## Search for a target density of states near the Fermi level among crystals that contain niobium

From a set of 11 crystals that contain niobium, a crystal with a density of states near the Fermi level of 0.77 states/eV per atom, within 0.02 states/eV per atom, is to be found. For this, PBE calculations in GPAW are carried out on one candidate after another.

The following table gives, for each candidate, the volume per atom taken from earlier calculations.

| candidate | structure | volume per atom (Å³) |
|---|---|---|
| ZrNbPb2O6 | R3m | 14.2 |
| ZrNb2CN2 | Immm | 11.4 |
| Ta2NbMoC4 | Cm | 11.0 |
| NbVAsP | Imm2 | 15.7 |
| Nb3Ag | Cmmm | 17.9 |
| Nb2BP | P6_3/mmc | 14.1 |
| ZrNbC2 | R-3m | 12.0 |
| Hf2NbCN2 | Imm2 | 11.7 |
| Ta2NbV2C5 | Imm2 | 10.4 |
| TaNbSi | P3m1 | 17.7 |
| TaNbW | P3m1 | 17.9 |

Among crystals that contain niobium, earlier results indicate that a larger volume per atom mostly goes with a higher density of states near the Fermi level. The search uses this as a guide.

The search starts with ZrNbC2, for which the calculation gives 0.32 states/eV per atom. As the value is too low, a candidate with a larger volume per atom is selected, namely Nb3Ag, with 17.9 Å³. Its result is 0.76 states/eV per atom. This crystal is therefore the one sought, and the search ends here.